**Adjusting thickness of a film with (100) faces to bring Li3AgBrCl3 (I4mm) to a target band gap**

Question: at which thickness of a film with (100) faces does the band gap of Li3AgBrCl3 (I4mm) reach 2.664 eV, within 0.040 eV? I answer it with PBEsol calculations in SIESTA 5.4.2. The geometries come from an earlier relaxation with PBE. My calculations are restricted to 5.2, 7.8, 10.3 and 12.9 Å, so the answer has to come from those runs.

Starting point: 5.2 Å, giving 3.400 eV. Result of the first run too high, and that run used the extreme setting at its end of the range. So I can only move one way. 10.3 Å gives 2.792 eV. That moved the right way but not far enough, so I go further, to 12.9 Å. It gives 2.670 eV. That is within the tolerance, so I stop here after three runs.

Below is each run from the steps above, kept in the order I carried them out.

| thickness (Å) | band gap (eV) |
|---|---|
| 5.2 | 3.400 |
| 10.3 | 2.792 |
| 12.9 | 2.670 |